### The pressure that gives Zr2PbO3 (P-6m2) a chosen density of states near the Fermi level

For Zr2PbO3 (P-6m2), the density of states near the Fermi level depends on pressure. The aim is a value of 0.483 states/eV per atom, within 0.005 states/eV per atom. The calculations are done with PBEsol in VASP 6.6.1. The settings at which a calculation may be performed are restricted to 0, 3, 6 and 9 GPa.

Start at 3 GPa. The result is 0.513 states/eV per atom.

Too high so far. One point cannot show the trend. The next run is at 0 GPa, and it gives 0.550 states/eV per atom.

A linear estimate puts the target near 5.4 GPa. The nearest setting available is 6 GPa. There the result is 0.485 states/eV per atom.

This is within the tolerance. The search ends here.